Which of 8 crystals with the Heusler structure that contain silicon has a maximum atomic spin moment of 3.203 μB, to within 0.100 μB? The maximum atomic spin moment is obtained candidate by candidate from PBE calculations in GPAW.

Values of mean nearest-neighbour distance for the candidates, obtained in earlier calculations, are collected in the table below.

```
candidate	mean nearest-neighbour distance (Å)
VFe2Si	2.44
MnCo2Si	2.44
MnAg2Si	2.77
VOs2Si	2.59
MnFe2Si	2.42
MnRh2Si	2.60
VCo2Si	2.46
VMn2Si	2.46
```

In earlier work on crystals with the Heusler structure that contain silicon, crystals with a larger mean nearest-neighbour distance were mostly found to have a larger maximum atomic spin moment. The search uses this tendency to select candidates. MnAg2Si is taken first and gives 3.779 μB. The value lies above the target. The search therefore moves to VOs2Si, with a smaller mean nearest-neighbour distance of 2.59 Å, and obtains 0.828 μB. As the result falls short of the target, the next candidate has a larger mean nearest-neighbour distance. This is MnRh2Si, at 2.60 Å, which gives 3.562 μB. The search ended without a match. The results so far and the rule that guided the search place the wanted crystal at a mean nearest-neighbour distance between 2.59 Å and 2.60 Å, but none of the untried candidates lies in that range. The closest result was that of MnRh2Si, at 3.562 μB.